Dependence of the minimum direct gap of PbTe (rock salt) on strain along [001] under uniaxial stress

For PbTe (rock salt), the strain along [001] under uniaxial stress is sought that gives a minimum direct gap of 1.368 eV to within 0.005 eV. Each setting is evaluated with GLLB-SC in GPAW. Before these calculations, all structures had been relaxed using PBEsol. Because the runs were restricted to -1.2, 0, +1.2 and +2.4 %, intermediate settings are not considered here.

The search begins at 0 %, where the result is 1.333 eV. A second run at −1.2 % serves to find the direction, as the first value is too low. This run yields 1.275 eV.

Drawing a straight line through the two most recent results puts the target near +0.7 %. The closest setting that can be used, +1.2 %, yields 1.367 eV. In total three runs were needed, as this result falls within the tolerance.

All calculations made in the course of the search appear in the following table, in chronological order.

\begin{tabular}{lr}
\hline
strain (\%) & minimum direct gap (eV) \\
\hline
0 & 1.333 \\
-1.2 & 1.275 \\
1.2 & 1.367 \\
\hline
\end{tabular}